**Finding a crystal with a target band gap among crystals of space group Pmmm**

We want to find, among 13 crystals of space group Pmmm, one with a band gap of 5.2 eV (within 0.2 eV). Each candidate is calculated in turn using HSE06@PBE in GPAW 26.7.0. The atomic positions and cell shapes were taken from a prior PBEsol relaxation.

The mean atomic mass is already known for every candidate, as listed below.

\begin{tabular}{lr}
\hline
candidate & mean atomic mass (u) \\
\hline
NaCdHBr2 & 59 \\
Rb2SnPbIBr5 & 102 \\
ZrHf3O8 & 63 \\
Cs2SnPbIBr5 & 112 \\
K2SnPbIBr5 & 93 \\
BaMgZrHfO6 & 53 \\
CsGeI2Br & 108 \\
SiGeO4 & 27 \\
Ba3Sr2CdO6 & 66 \\
Ba5CdO6 & 75 \\
BaCaZrHfO6 & 54 \\
KAlAgF5 & 34 \\
CsSnI2Br & 117 \\
\hline
\end{tabular}

For crystals of space group Pmmm, earlier results show that those with a higher mean atomic mass mostly have a smaller band gap. That helps decide which candidate to try next. For the first calculation I took Rb2SnPbIBr5. The result is 1.1 eV. Too low, so the next choice is KAlAgF5, whose mean atomic mass is lower at 34 u. The result is 5.3 eV. So this is the one, and the search ends after two runs.